# Pressure needed for a chosen volume per atom in GaAs (rock salt)

I want the pressure at which the volume per atom of GaAs (rock salt) reaches 18.51 Å³, within 0.03 Å³. I calculate it with PBEsol in the unnamed code. The available settings are -2, -1, 0, 0.3, 0.7, 1.5, 3, 5, 7.5 and 10 GPa, and nothing in between.

I begin with 10 GPa and get 16.93 Å³. So far the result is too low. I know that pressure lowers the volume per atom. That points to 1.5 GPa, and there I got 18.33 Å³.

From a straight line through the last two runs: about 0.41 GPa. Next run at 0.3 GPa, the closest I can use. Result: 18.58 Å³. Drawing a straight line through the last two results, I expect the target at about 0.64 GPa. At 0.7 GPa, the nearest setting, the result is 18.50 Å³. That is within the tolerance, so I stop here.